For Na (bcc), the shear strain between [110] and [001] is sought at which the mean nearest-neighbour distance amounts to 3.581 Å, with a tolerance of 0.004 Å. Calculations with PBE in VASP serve to find it. The settings open to calculation are restricted to 0, +1.12, +2.25 and +3.38 %.

The first run, at 0 %, gives 3.612 Å. A value that is too high was obtained in the first run, which used the end point of the range of settings. The remaining settings all lie on one side of it, and +2.25 % is taken next. It gives 3.574 Å.

The target lies between the results at 0 % and +2.25 %, so the next run is made at +1.12 %, between the two. It gives 3.593 Å. The target of 3.581 Å lies between the results for the neighbouring settings +1.12 % and +2.25 %, but neither result falls within the tolerance. The closest is obtained at +2.25 %, with 3.574 Å. A linear interpolation between the two results reaches the target at about +1.8 %.